PET-OMAD-S calculations in UPET locate the pressure that gives Sb (Pm-3m) a mean nearest-neighbour distance of 3.0618 Å, within 0.0040 Å. We can run calculations only at 0, 1.5, 3, 4.5 and 6 GPa.

We start at 4.5 GPa and obtain 2.9928 Å. The current result is too low, and pressure usually brings the atoms closer together. The search therefore tries 1.5 GPa next and obtains 3.0375 Å. The linear estimate from the last two runs puts the target near -0.1 GPa. We run the closest setting, 0 GPa, and get 3.0613 Å. This is close enough to 3.0618 Å to meet the tolerance, so no further runs follow.

The following table collects all runs from this study in the order they were carried out.

| pressure (GPa) | mean nearest-neighbour distance (Å) |
|---|---|
| 4.5 | 2.9928 |
| 1.5 | 3.0375 |
| 0 | 3.0613 |